The aim is to find the biaxial strain in its plane at which the work function of TaWS4 (single layer) equals 5.920 eV to within 0.008 eV. Calculations were performed with PBE in GPAW. Calculations are available only at -3, -1.5, 0, +1.5 and +3 %.

A first run was made at -1.5 %. It gives 5.791 eV. As the value is below the target and its dependence on the setting is not yet known, a further run was made at -3 %, yielding 5.774 eV.

The direction of the last step was wrong. Reversing it, the run at 0 % gives 5.834 eV. Drawing a straight line through the last two points places the target at about +4.3 %. The run at +3 %, the nearest available setting, gives 5.925 eV. This is within the tolerance, and the search ends after four runs.

The runs described above are listed below in the order in which they were performed.

| strain (%) | work function (eV) |
|---|---|
| -1.5 | 5.791 |
| -3 | 5.774 |
| 0 | 5.834 |
| 3 | 5.925 |